## Data for TiNbO4 (Cmmm): volume per atom against strain along [100] under uniaxial stress

Calculations with PBEsol in the unnamed code were used to determine the strain along [100] under uniaxial stress at which the volume per atom of TiNbO4 (Cmmm) reaches 10.898 Å³, within 0.008 Å³. No settings other than -2.25, -1.5, -0.75 and 0 % were considered in the calculations.

The first run, at 0 %, gives 11.009 Å³. The next run used -0.75 %, which gave 10.954 Å³. This setting was chosen on the side indicated by physics, since stretching a crystal usually gives it more volume and the preceding value was too high. A linear estimate through the last two results gives about -1.51 %. The closest available setting, -1.5 %, is used next and yields 10.901 Å³. The deviation from the target is within the tolerance. The search was therefore closed.